**Shear strain between [11-20] and [0001] and the mean nearest-neighbour distance of ZrN (NiAs type)**

For ZrN (NiAs type), the shear strain between [11-20] and [0001] is varied until the mean nearest-neighbour distance reaches 2.272 Å, within 0.001 Å. Each value comes from PBE in GPAW 26.7.0. Runs are only possible at the settings 0, +0.75, +1.5 and +2.25 %.

Starting at 0 %, the result is 2.293 Å.

+0.75 % is tried next and gives 2.286 Å. It was the only direction left, because the first run used an extreme setting and its value was too high.

A straight line through the last two runs reaches the target at about +2.25 %. The nearest available setting is +2.25 %, which gives 2.273 Å.

With this result inside the tolerance, the search is complete.